Calculations with PBE0@PBE in GPAW, one candidate at a time, are used to find which of 12 crystals that contain tin has a band gap of 5.13 eV, allowing 0.10 eV. The structures themselves were not optimized in this step but had already been relaxed with PBEsol.

The table below lists the mean atomic mass of each candidate, which is already known.

```
candidate          mean atomic mass (u)
SnSiO4 (C222_1)                   35.13
SnSiO4 (F-43m)                    35.13
ZrSnPb2O6 (R3m)                   72.03
Mg4SiGe2SnN8 (P1)                 31.33
Sn2OF2 (P4_2/nmc)                 58.28
Mg2SnF6 (P-62m)                   31.26
Sr2ZrSnO6 (Pmm2)                  48.12
SnC (wurtzite)                    65.36
SnO2 (P4_2/mnm)                   50.24
BaHf2SnO6 (Pmm2)                  70.90
Hf3Sn3N8 (R3)                     71.69
BaSn2PbO6 (Pmm2)                  67.79
```

Past results for crystals that contain tin suggest that a higher mean atomic mass mostly comes with a smaller band gap. The search leans on that tendency when picking candidates.

1. The first candidate is Mg2SnF6, and its band gap comes out at 5.89 eV.
2. That is too high, so the next candidate should have a higher mean atomic mass: Sr2ZrSnO6, with 48.12 u. It gives 5.10 eV.

That is within the tolerance, so this crystal is the one the search was looking for, found after two runs.